Picking a crystal with a set effective hole mass from crystals of four elements

The aim is to find, among 9 crystals of four elements, a crystal with an effective hole mass of 0.62 mₑ within 0.05 mₑ. Candidates are calculated one after another with SCAN in VASP. These calculations start from structures that had already been relaxed with PBEsol.

Earlier calculations give the minimum direct gap for every candidate, as shown in the table.

```
candidate   structure  minimum direct gap (eV)
SiGe2SnO8        Imm2                    2.339
Al2Ga5As6P        R3m                    1.092
HfTiPb2O6        I4mm                    3.011
Mg2Pb3SeS4        R3m                    1.099
Sr2MoPbO6       Fm-3m                    0.694
ZnAlInO4          R3m                    2.309
YSc3Ga3N7         R3m                    1.500
Al2In4SbP5         Pm                    0.600
B5SbAs2P2       I-4m2                    0.545
```

Among crystals of four elements, a larger minimum direct gap mostly goes with a larger effective hole mass, according to earlier results. The search uses this to choose the next candidate.

The first candidate is Al2Ga5As6P, and its effective hole mass comes out as 0.15 mₑ.

This is too low, so a crystal with a larger minimum direct gap is tried next: YSc3Ga3N7, whose minimum direct gap is 1.500 eV. It gives 0.63 mₑ.

With this result, the search has found its crystal after two runs.